The task is to find the biaxial strain in its plane at which the mean nearest-neighbour distance of BiSbS3 (single layer) reaches 2.767 Å, within 0.003 Å. We answer this with SCAN calculations in VASP 6.6.1. You can pick from 0, +1.5, +3 and +6 %, and no other settings are possible for the runs.

The first setting is 0 %, which gives 2.741 Å. A value that is too low has to be corrected, and because stretching a crystal usually moves its atoms apart, the correction means going to +1.5 %. That run gives 2.753 Å. Fitting a straight line to the last two points gives about +3.2 %. The closest setting we can use is +3 %, with a result of 2.768 Å. That falls within the tolerance, so the search is finished.